The question considered here is which of 11 crystals that contain silicon has a minimum direct gap of 4.8 eV, within 0.1 eV. The minimum direct gap is calculated for one candidate at a time with SCAN in GPAW. Before these calculations, the structures were relaxed with a different method, r2SCAN. Each candidate is listed below with its mean atomic mass, a quantity already known:

<table>
<tr><th>candidate</th><th>structure</th><th>mean atomic mass (u)</th></tr>
<tr><td>SiGe</td><td>wurtzite</td><td>50</td></tr>
<tr><td>SiGe7</td><td>P-43m</td><td>67</td></tr>
<tr><td>Si3Ge</td><td>P3m1</td><td>39</td></tr>
<tr><td>TiSi3O8</td><td>Fmm2</td><td>22</td></tr>
<tr><td>FeSi</td><td>P2_13</td><td>42</td></tr>
<tr><td>SiSn</td><td>wurtzite</td><td>73</td></tr>
<tr><td>SiGe3</td><td>P-4m2</td><td>61</td></tr>
<tr><td>SiSn</td><td>zinc blende</td><td>73</td></tr>
<tr><td>Si2GeSn</td><td>P-4m2</td><td>62</td></tr>
<tr><td>HfSi2C3</td><td>P3m1</td><td>45</td></tr>
<tr><td>SiGe2SnO8</td><td>Imm2</td><td>35</td></tr>
</table>

Within crystals that contain silicon, earlier calculations show that a smaller minimum direct gap mostly accompanies a higher mean atomic mass. Candidates are chosen with this in mind. The first calculation concerns SiGe3, and the result is 0.8 eV. Being too low, this result points to a crystal with a lower mean atomic mass. The choice falls on TiSi3O8 (22 u), which yields 4.9 eV. The search thus ends with this crystal, whose value matches the target of 4.8 eV within the tolerance.